### The strain along [0001] under uniaxial stress required for a target density of Nb4InC3 (P6_3/mmc)

Calculations with SevenNet-l3i5 in SevenNet are used to find the strain along [0001] under uniaxial stress that brings the density of Nb4InC3 (P6_3/mmc) to 7.96 g/cm³, within 0.01 g/cm³. Calculations are available only at the following settings: -1.6, -0.8, 0, +0.8 and +1.6 %.

The search begins at +1.6 %, with a result of 7.93 g/cm³. It is known that stretching a crystal usually lowers its density. As the value is too low, the search moves to 0 % and obtains 7.98 g/cm³.

The last two runs, joined by a straight line, meet the target at about +0.64 %. The run at +0.8 %, the nearest available, gives 7.95 g/cm³. The value falls inside the tolerance around the target, 7.96 g/cm³, and the search ends.